At which biaxial strain in the (10-10) plane does the in-plane stress of Ga3AlN4 (P3m1) reach -7.813 GPa, within 1.000 GPa? This section answers the question with PET-OMat-S calculations in UPET 0.3.1. You may choose only among -2.4, -1.2, +1.2 and +2.4 %, since no other settings can be run.

The search begins with a run at +1.2 %, which gives 4.381 GPa. We know that more stretching needs more tensile stress. With the current value too high, this points to -1.2 % as the next setting, which gives -4.701 GPa.

A linear estimate from the last two runs puts the target near -2.0 %. The nearest setting we can use is -2.4 %. It gives -9.539 GPa. The target -7.813 GPa lies between the results for -2.4 % and -1.2 %, which are neighbouring settings, but neither result is within the tolerance. The closest is -2.4 %, with -9.539 GPa. A straight line between the two results reaches the target at about -2.0 %.

The runs discussed above are gathered in the following table, listed in the order they were carried out.

| strain (%) | in-plane stress (GPa) |
|---|---|
| 1.2 | 4.381 |
| -1.2 | -4.701 |
| -2.4 | -9.539 |